Target: a mean nearest-neighbour distance of 2.883 Å for GeSb2Te2Se2 (R-3m), tolerance 0.003 Å. Variable: biaxial strain in the (0001) plane. Calculations: PBEsol in VASP. Only the settings -3, -1.5, 0, +1.5 and +3 % can be run.

At 0 %, the first result is 2.888 Å. Status: too high. Because stretching a crystal usually moves its atoms apart, the search moves to −1.5 %, which yields 2.875 Å. The results for the adjacent settings −1.5 % and 0 % enclose 2.883 Å, yet each lies outside the tolerance. The closest result belongs to 0 % and amounts to 2.888 Å. Joining the two results by a straight line gives an estimate of about −0.6 % for the target.